Which of the 11 crystals that contain silver has a minimum direct gap of 0.67 eV, within 0.07 eV, is found by calculating candidates in turn with mBJ in VASP. Before these calculations, the structures were relaxed with r2SCAN. For each candidate, the mean atomic mass is already available:

| candidate | mean atomic mass (u) |
|---|---|
| AgNO3 (R-3c) | 34 |
| TaAgN2 (R-3m) | 79 |
| BaAgAs (P6_3/mmc) | 107 |
| In2CuAgTe2Se2 (C2) | 102 |
| Ag2GePbO4 (Ama2) | 70 |
| ZnAg2GeTe2Se2 (P1) | 96 |
| YAgSe2 (P2_12_12_1) | 89 |
| Ag3AsSe3 (R3c) | 91 |
| Tl2AgBiCl6 (Fm-3m) | 94 |
| CuAgSe (Cmcm) | 83 |
| Ag4SiGeS6 (P1) | 60 |

For crystals that contain silver, earlier results indicate that the minimum direct gap is mostly smaller where the mean atomic mass is higher. The choice of candidates follows this trend.

For Ag3AsSe3, the first candidate, the calculated minimum direct gap is 1.58 eV. Too high. Next is a crystal with a higher mean atomic mass, namely In2CuAgTe2Se2 (102 u), which gives 0.62 eV. The result is within the tolerance, so this is the crystal that was looked for.